So we have 9 crystals that contain indium to pick from. Target longitudinal speed of sound: 5.0 km/s, tolerance 0.1 km/s. Calculations are PBEsol in the unnamed plane-wave code, one crystal at a time. Here is what earlier calculations give for the mean nearest-neighbour distance of each candidate.

```
candidate,structure,mean nearest-neighbour distance (Å)
ScGa2InO6,P-3m1,1.9782
ScAlInN3,P-3m1,2.1711
AlGa2In3As2P4,Cm,2.4440
LiInW2O6,Fm-3m,2.1185
AlGaIn2AsP3,Cm,2.4173
In2CuAsS2,I-4m2,2.4279
In2Ag2TeSe3,Fmm2,2.6220
ScGa4In3O12,C2/m,1.9841
Ta3In,P4/mmm,2.8504
```

Earlier results for crystals that contain indium show a pattern. Those with a larger mean nearest-neighbour distance mostly have a lower longitudinal speed of sound. We use that to pick the next candidate.

1. Let's begin with ScGa2InO6. We get 7.2 km/s.
2. That's above the target. We go for a larger mean nearest-neighbour distance: AlGaIn2AsP3, with 2.4173 Å. Result: 5.3 km/s.
3. Draw a straight line through the last two results. Target at a mean nearest-neighbour distance of about 2.4866 Å. So we take AlGa2In3As2P4, whose mean nearest-neighbour distance is 2.4440 Å. That gives 5.1 km/s.

That is within the tolerance of the target. So we have found it, after three runs.